## Finding a target density among crystals of space group R-3c

Which of 10 crystals of space group R-3c has a density of 4.75 g/cm³, within 0.20 g/cm³? We calculate the density one candidate at a time with LDA in VASP 6.6.1. Each candidate comes with a known mean atomic mass, listed below.

| candidate | mean atomic mass (u) |
|---|---|
| Ti2O3 | 29 |
| Ga2O3 | 37 |
| InF3 | 43 |
| Fe2O3 | 32 |
| AlH3 | 8 |
| LiNO3 | 14 |
| TiCO3 | 22 |
| In2O3 | 56 |
| Al2O3 | 20 |
| TaAgO3 | 67 |

Earlier results for crystals of space group R-3c show that those with a higher mean atomic mass mostly have a higher density. We use this to guide the choice.

TaAgO3 comes first. Its density is 9.61 g/cm³. Since the value is too high, we choose Fe2O3, with a lower mean atomic mass of 32 u, and obtain 6.46 g/cm³. A straight line through the last two results places the target at a mean atomic mass of about 13 u. Among the remaining candidates, LiNO3 comes nearest, with 14 u, and gives 2.65 g/cm³. A linear estimate from the last two results suggests a mean atomic mass of roughly 24 u. The closest remaining candidate is TiCO3 (22 u), which yields 4.08 g/cm³. Fitting a straight line to the last two results places the target at a mean atomic mass of about 26 u. Ti2O3, at 29 u, is the closest of those left, and its result is 4.80 g/cm³. This meets the target 4.75 g/cm³, so this crystal is the one we look for. The search ends after five runs.